## Lattice parameter a of WMoS4 (P-6m2) as a function of pressure

This section determines the pressure at which WMoS4 (P-6m2) has a lattice parameter a of 3.1397 Å, within 0.0008 Å, using PBE+D3(BJ) in VASP. Only the following settings are available for the runs: 0, 0.5, 1 and 1.5 GPa.

The first run, at 0 GPa, gives 3.1509 Å. So far the value is too high. Since pressure usually shortens the lattice parameters, the next setting lies on the side that corrects this, and 0.5 GPa gives 3.1465 Å. The last two runs, joined by a straight line, point to about 1.27 GPa. Taking the nearest setting, 1.5 GPa, gives 3.1380 Å. The results at 0.5 GPa and 1.5 GPa lie on either side of the target. The run at 1 GPa in between yields 3.1422 Å. Although 3.1397 Å lies between the results for 1 GPa and 1.5 GPa, two neighbouring settings, neither is within the tolerance, and the search stops without a match. The nearer is 1.5 GPa, giving 3.1380 Å. Linear interpolation between them reaches the target at about 1.30 GPa.